## A target effective electron mass among crystals of space group P3m1

Which of the 15 crystals of space group P3m1 has an effective electron mass of 0.32 mₑ, within 0.04 mₑ? We calculate the effective electron mass of one candidate after another with LDA in VASP 6.6.1. The calculations use crystal structures that had already been relaxed with another method, r2SCAN. From earlier calculations, the minimum direct gap of each candidate is already known, and the values are listed below.

```
candidate   minimum direct gap (eV)
ScGa5N6                       2.070
Mg4SiGeO8                     3.953
Y3Sc2InN6                     1.012
InAlN2                        0.352
La2Y2Sc2O9                    2.914
Zn3HgS4                       0.664
GaAlN2                        2.625
Pb2SeS                        1.117
ScAl5N6                       2.907
Zn4Te2SeS                     0.307
ScIn5N6                       0.304
Al3Ga2InP6                    1.000
MgCd7Se8                      0.500
La2Y2Al2O9                    2.062
ZnCd7Se8                      0.355
```

To decide which candidate to try, we rely on earlier results for crystals of space group P3m1, in which those with a larger minimum direct gap mostly also have a larger effective electron mass. The search starts with MgCd7Se8, for which the result is 0.06 mₑ. Since the result is below the target, we turn to a crystal with a larger minimum direct gap, namely Pb2SeS (1.117 eV). It gives 0.34 mₑ. We have therefore found the crystal in question and can stop here.